Selection of a crystal by minimum direct gap from crystals that contain germanium

Which of 13 crystals that contain germanium has a minimum direct gap of 3.196 eV, within 0.200 eV? The minimum direct gap is calculated with LDA in SIESTA, one candidate at a time.

From earlier calculations, the volume per atom is known for each candidate. The values are:

```json
[
  {"candidate": "Hf2Zn2GeO8 (C2/m)", "volume per atom (Å³)": 11.39},
  {"candidate": "SiGe5 (Imm2)", "volume per atom (Å³)": 22.16},
  {"candidate": "GeO2 (I4_1/amd)", "volume per atom (Å³)": 10.46},
  {"candidate": "Si6GeSn (R3m)", "volume per atom (Å³)": 21.68},
  {"candidate": "Ge3N4 (Fd-3m)", "volume per atom (Å³)": 9.97},
  {"candidate": "HfSi2GeO8 (P3m1)", "volume per atom (Å³)": 20.64},
  {"candidate": "Li2WGeO6 (R-3)", "volume per atom (Å³)": 9.39},
  {"candidate": "Ge3N4 (P6_3/m)", "volume per atom (Å³)": 12.33},
  {"candidate": "GePbC2 (P-4m2)", "volume per atom (Å³)": 14.74},
  {"candidate": "Zr2SiGeO8 (I-4m2)", "volume per atom (Å³)": 11.12},
  {"candidate": "ZnGeAsP (I2_12_12_1)", "volume per atom (Å³)": 20.93},
  {"candidate": "CaAg2GeO4 (I-42m)", "volume per atom (Å³)": 14.62},
  {"candidate": "GeTe (Pnma)", "volume per atom (Å³)": 26.00}
]
```

Among crystals that contain germanium, a larger volume per atom has mostly gone with a smaller minimum direct gap in earlier results. The search uses this as a guide.

Run 1: CaAg2GeO4, with a minimum direct gap of 0.354 eV.

Too low. A crystal with a smaller volume per atom is chosen, Li2WGeO6 (9.39 Å³), and gives 3.075 eV.

With this result inside the tolerance, the crystal is identified and the search is complete after two runs.